Finding the biaxial strain in the (0001) plane that gives K3S2O (P3) the wanted density

We want the biaxial strain in the (0001) plane that brings the density of K3S2O (P3) to 2.048 g/cm³, allowing 0.004 g/cm³ either way. Calculations with PBE in VASP settle this. The workflow supports runs at -1.6, -0.8, 0, +0.8 and +1.6 % and at no other settings.

At 0 %, the first run gives 2.008 g/cm³. The value so far is too low. Since stretching a crystal usually lowers its density, the next setting to try is −0.8 %, which gave 2.028 g/cm³. The linear estimate from the last two runs is about −1.60 %. The nearest setting we can use is −1.6 %, and it gives 2.048 g/cm³. This meets the target of 2.048 g/cm³ within the tolerance, so no further runs are needed.

For reference, here are all the runs described above, in the order we made them.

| strain (%) | density (g/cm³) |
|---|---|
| 0 | 2.008 |
| −0.8 | 2.028 |
| −1.6 | 2.048 |